### Searching among crystals of space group Pm for a given volume per atom

Among 12 crystals of space group Pm, one with a volume per atom of 21.836 Å³, within 0.600 Å³, is sought. Candidates are calculated one at a time with LDA in SIESTA 5.4.2. The table lists the known mean atomic mass of every candidate.

| candidate | mean atomic mass (u) |
|---|---|
| TaSn3Te3Se5 | 109.6 |
| Co2PtIrSi4 | 77.2 |
| CoNiPt2Si4 | 77.5 |
| Mg2In2HgSn | 99.6 |
| Cs5RbAu2Ge8 | 107.8 |
| Zr2HfTiO8 | 44.7 |
| ZnCd3Se4 | 89.8 |
| MnCoNi2B4 | 34.3 |
| NiPt2RuSi4 | 82.8 |
| Cu3Ag3Sn2 | 94.0 |
| ZrHfNiP | 89.8 |
| Cr3Ru3P2 | 65.1 |

The choice is guided by earlier results for crystals of space group Pm: where the mean atomic mass is higher, the volume per atom is mostly larger as well.

First comes NiPt2RuSi4, which gives 13.595 Å³.

The value is too low, so Cs5RbAu2Ge8 is tried next for its higher mean atomic mass of 107.8 u. It gives 32.812 Å³.

The last two results, joined by a straight line, suggest a mean atomic mass of about 93.5 u. Among the rest, Cu3Ag3Sn2 (94.0 u) is nearest. It gives 15.657 Å³.

Through the last two results, a straight line meets the target near a mean atomic mass of 99.0 u. Mg2In2HgSn, with 99.6 u, is closest of those left and gives 22.158 Å³.

That meets the target of 21.836 Å³, and the search stops after four runs.